This entry looks for a Debye temperature of 193.71 K, to within 9.00 K, among 8 crystals of two elements, calculating one candidate at a time with SevenNet-l3i5 in SevenNet. Known mean nearest-neighbour distances of the candidates, taken from earlier calculations:

| candidate | structure | mean nearest-neighbour distance (Å) |
|---|---|---|
| CaPb3 | Cu3Au type | 3.520 |
| Al5Ni | P4/mmm | 2.647 |
| NiF2 | rutile | 2.025 |
| NiAg | R-3m | 2.738 |
| Co6Cu | R-3m | 2.477 |
| CdP4 | P2_1/c | 2.296 |
| Ni3Sn | Cu3Au type | 2.634 |
| TmN | rock salt | 2.405 |

Previous data on crystals of two elements link a larger mean nearest-neighbour distance to a lower Debye temperature in most cases, and that steers which candidate comes next.

Starting with Al5Ni, the result is 381.40 K. The result lies above the target, so the search moves to a larger mean nearest-neighbour distance. CaPb3, at 3.520 Å, gives 96.63 K. The result lies below the target, so the search moves to a smaller mean nearest-neighbour distance. NiAg, at 2.738 Å, gives 294.80 K. All three runs are done, and the search stops without a crystal that meets the target of 193.71 K. By the rule we followed and the values in hand, the mean nearest-neighbour distance should lie between 2.738 Å and 3.520 Å. Among the candidates not yet tried, none lies there. Best so far: CaPb3, with 96.63 K.